The biaxial strain in the (0001) plane is adjusted until the band gap of Mo2TeSeS2 (P3m1) lies within 0.010 eV of 0.701 eV. Each run uses r2SCAN+D3(BJ) as implemented in VASP. The available runs cover the settings -3, -2, -1 and 0 %. No other setting can be run.

The first run, at 0 %, gives 0.574 eV. The first run was made at an extreme setting. Its result was too low. This left only the settings on one side as candidates. The next choice was -1 %, which gave 0.702 eV. With this result, the target of 0.701 eV is met within the tolerance. The search is complete.